To find which of 13 films that contain tin has an ionisation energy of 7.84 eV within 0.10 eV, we run r2SCAN calculations in the unnamed plane-wave code, one candidate at a time. The table below summarizes what earlier calculations give for the mean nearest-neighbour distance of each candidate.

\begin{tabular}{lrrr}
\hline
candidate & crystal structure & film & mean nearest-neighbour distance (Å) \\
\hline
Zn2GeSnAs4(100) & I-4 & 5.7 Å & 2.43 \\
Na6ZnSn2(010) & C2/m & 11.0 Å & 2.91 \\
Sr2ZrSnO6(100) & P4/mbm & 8.7 Å & 2.11 \\
SnO2(0001) & P3\_221 & 8.4 Å & 1.95 \\
GeSn4Te5(100) & I4 & 4.9 Å & 2.82 \\
SnSiO4(100) & I-4 & 13.1 Å & 1.68 \\
Be5Sn5Sb4P6(110) & – & 10 Å, Sb at the surface & 2.28 \\
BeAg2SnSe4(100) & I-4 & 8.8 Å & 2.36 \\
Sr2HfSnO6(100) & I4/m & 8.7 Å & 2.11 \\
SnSeS(110) & Imma & 5.3 Å & 2.52 \\
GeSnSb2Te5(010) & Cm & 12.4 Å & 2.81 \\
CdSn4Se5(100) & I4/m & 18.6 Å & 2.74 \\
BeSnSb2(110) & I-42d & 10.7 Å & 2.53 \\
\hline
\end{tabular}

For films that contain tin, a larger mean nearest-neighbour distance has mostly gone along with a lower ionisation energy in earlier results. That trend guides which candidate to try.

We begin with Zn2GeSnAs4(100), whose ionisation energy comes out as 5.11 eV.

Too low, so a smaller mean nearest-neighbour distance is called for. The next choice is SnSiO4(100), at 1.68 Å, and it yields 8.32 eV.

With the result above the target, we try SnO2(0001), whose mean nearest-neighbour distance of 1.95 Å is larger. Its result is 7.71 eV.

Where does this leave the search? Judging by the results and the rule used to choose candidates, the wanted mean nearest-neighbour distance lies between 1.68 Å and 1.95 Å. None of the remaining candidates sits in that window, so the search ends after three runs. The best we found was 7.71 eV for SnO2(0001).